The aim was to find which of 11 crystals of space group R-3m has a Drude plasma energy of 2.34 eV, within 0.20 eV. Candidates were calculated one after another using PBE in VASP 6.6.1.

Earlier calculations provide the Fermi velocity for every candidate. These values are given in the following table.

| candidate | mean Fermi velocity (×10⁵ m/s) |
|---|---|
| Cu3Rh | 4.12 |
| In | 11.72 |
| Al2PN | 8.16 |
| HfCrC2 | 2.90 |
| Zr2CN | 8.00 |
| NaTiS2 | 2.54 |
| Ti2CN | 5.87 |
| HfTiSi2 | 4.03 |
| FeNi2Pt | 3.23 |
| Hf2CN | 8.93 |
| HfTiB2 | 5.09 |

For crystals of space group R-3m, earlier results indicate that the Drude plasma energy is mostly higher where the Fermi velocity is higher. The choice of candidates follows this trend.

The first candidate was Zr2CN, with a Drude plasma energy of 6.38 eV.

The last result exceeded the target. We therefore moved to a lower Fermi velocity and calculated NaTiS2 (2.54 ×10⁵ m/s), obtaining 2.24 eV.

It is therefore the crystal that was looked for. The search required two runs.